We ask at which biaxial strain in the (0001) plane the minimum direct gap of BN (P-6m2) reaches 3.92 eV, within 0.02 eV, and answer this with calculations using GFN1-xTB in tblite 0.8.0. Runs are available at 0, +1.5, +3 and +4.5 % and at no other settings.

We begin at 0 % and obtain 3.97 eV. With the first run at the edge of the range and its value too high, every remaining candidate lies on one side. The search turns to +1.5 % and obtains 3.85 eV. The search ends without a match. Settings 0 % and +1.5 % bracket the target of 3.92 eV, yet both miss it by more than the tolerance. The nearer result belongs to 0 %, at 3.97 eV, and a straight line through the two results crosses the target at about +0.6 %.